The task is to find a crystal with an ionisation energy of 5.70 eV, within 0.06 eV, among 8 films with (10-10) faces that contain nitrogen. Calculations run one by one with PBEsol in VASP. Relaxation of the structures preceded these runs and used PBE.

The band gap of each candidate is known from earlier calculations. The table below lists them.

```
candidate        crystal structure    film  band gap (eV)
B6As2PN3(10-10)               P31m  13.4 Å            0.2
BN(10-10)                 wurtzite  13.3 Å            3.8
Sc2GaN3(10-10)               P-3m1  10.9 Å            1.0
ScAl2N3(10-10)               P-3m1   9.1 Å            1.4
InN(10-10)                wurtzite  15.5 Å            0.2
Sc2AlN3(10-10)               P-3m1   5.4 Å            1.8
GaN(10-10)                wurtzite   8.4 Å            1.5
AlN(10-10)                wurtzite  13.5 Å            2.7
```

The search relies on earlier results for films with (10-10) faces that contain nitrogen. In these, the ionisation energy is mostly higher where the band gap is larger.

Starting candidate: Sc2GaN3(10-10), with 4.38 eV.

That is too low. Next comes a crystal with a larger band gap: AlN(10-10), at 2.7 eV. It gives 5.70 eV.

This crystal fits. The search is complete after two runs.